This workflow looks for the shear strain between [001] and [100] that brings the mean nearest-neighbour distance of Ti3Al4Mo3 (Amm2) to 2.496 Å, allowing a deviation of 0.001 Å, and answers the question with LDA calculations in CP2K. Runs are possible only at the following settings: 0, +1.12, +2.25 and +3.38 %.

The search begins at 0 %, where the calculation gives 2.504 Å. With the starting setting at the edge of what is available and its result above the target, the search can only proceed in one direction. It moves to +1.12 %, where the calculation returns 2.501 Å.

Drawing a straight line through the two most recent results puts the target near +3.0 %, so the next run uses the closest available setting, +3.38 %, and obtains 2.496 Å. This meets the target within the allowed tolerance, and the search ends with three runs in total.

The following table gathers the runs from the preceding steps, kept in the order in which they were made.

| strain (%) | mean nearest-neighbour distance (Å) |
|---|---|
| 0 | 2.504 |
| 1.12 | 2.501 |
| 3.38 | 2.496 |